## Search over thickness of a film with (11-20) faces for a chosen minimum direct gap of Al2PN (P3m1)

Target: a minimum direct gap of 1.409 eV for Al2PN (P3m1), within 0.030 eV. Calculations with r2SCAN in the unnamed code search over thickness of a film with (11-20) faces. The search is limited to runs at 5.2, 7, 8.7 and 10.5 Å.

Starting at 5.2 Å gives 2.035 eV. The first run used the extreme setting and gave a value that is too high, so only settings on one side remain. The next is 7 Å, which gives 1.969 eV. The step helped but fell short. A run further on, at 8.7 Å, yields 1.532 eV. Going further in the same direction, to 10.5 Å, gives 1.393 eV. That meets the target of 1.409 eV within tolerance. The search stops here, after four runs.